Which of 8 crystals that contain nitrogen has a shear modulus of 112.9 GPa, to within 5.0 GPa? We calculate the shear modulus for one candidate at a time, using PET-OMAD-S in UPET.

The formation energy of every candidate is already known from earlier calculations, and the values are collected in the following table.

| candidate | formation energy (eV/atom) |
|---|---|
| Zn3GaN4 (P-43m) | 0.2470 |
| HfWCN (P3m1) | -0.7333 |
| Ta2Zn3CdN6 (C2) | -0.4350 |
| Si3Pb3N8 (P-6) | 0.0332 |
| Nb2V2CN3 (P4mm) | -0.9958 |
| Sr5CaBi2N2 (I4/mmm) | -0.9815 |
| Nb4CN3 (P4/mmm) | -1.0497 |
| KAu3IN (P3m1) | 0.1411 |

Earlier results for crystals that contain nitrogen show that formation energy and shear modulus mostly move in opposite directions, so that a higher formation energy tends to go with a smaller value of shear modulus. We use this to guide the choice among the candidates.

The first candidate is HfWCN, and its shear modulus comes out as 172.6 GPa. Since the result is too high, we choose KAu3IN, whose formation energy of 0.1411 eV/atom is higher. The calculation gives 7.9 GPa. A linear estimate from the last two points places the target at a formation energy of roughly -0.4163 eV/atom. We therefore take Ta2Zn3CdN6 (-0.4350 eV/atom), the nearest of those left, and obtain 25.6 GPa. We now check whether any candidate remains worth computing. The results collected so far, interpreted through the rule that guided the search, indicate that the wanted crystal has a formation energy between -0.7333 eV/atom and -0.4350 eV/atom. Among the untried candidates there is none with a formation energy in that range, so the search for 112.9 GPa ends here after three runs. The closest value we reached was 172.6 GPa, belonging to HfWCN.